## The substitution energy of lead-doped crystals: looking for a match

The task is to find, among 11 lead-doped crystals, one whose substitution energy equals 2.519 eV to within 0.200 eV. Candidates are calculated one after another with r2SCAN, using the unnamed code. Earlier calculations provide the distance to the site's neighbours of each candidate, as listed below.

| candidate | crystal structure | defect | mean distance to neighbours (Å) |
|---|---|---|---|
| Sc3AlN4 | R-3m | Pb-doped, cell of 32 atoms | 2.292 |
| TaAlCo2 | Heusler | Pb-doped, cell of 32 atoms | 2.660 |
| Sc2AlInO6 | R3 | Pb-doped, cell of 40 atoms | 2.290 |
| Nb3In | Pm-3n | Pb-doped, cell of 32 atoms | 2.992 |
| TiAl6Mo | C2/m | Pb-doped, cell of 48 atoms | 2.941 |
| ZrHfN2 | P-1 | Pb-doped, cell of 32 atoms | 2.486 |
| InNi3Sn2 | P6/mmm | Pb-doped, cell of 36 atoms | 2.664 |
| MgO2 | Pa-3 | Pb-doped, cell of 48 atoms | 2.433 |
| MnGaGe | P4/nmm | Pb-doped, cell of 24 atoms | 2.893 |
| Al2CoAg | P4/mmm | Pb-doped, cell of 32 atoms | 2.656 |
| ZrP2S6 | P4_2/m | Pb-doped, cell of 36 atoms | 2.610 |

Earlier results for lead-doped crystals show that those with a larger distance to the site's neighbours mostly have a lower substitution energy, and this guides the choice among the candidates.

The first calculation, for Pb-doped InNi3Sn2, yields 0.788 eV.

Too low, then. Moving to a smaller distance to the site's neighbours leads to Pb-doped MgO2 (2.433 Å), for which the calculation returns 5.386 eV.

Linear estimation gives a distance to the site's neighbours of about 2.577 Å for the target. Among the candidates left, Pb-doped ZrP2S6 lies nearest at 2.610 Å, and its result is 2.588 eV.

This is the crystal the search was meant to find, and it took three runs to reach it.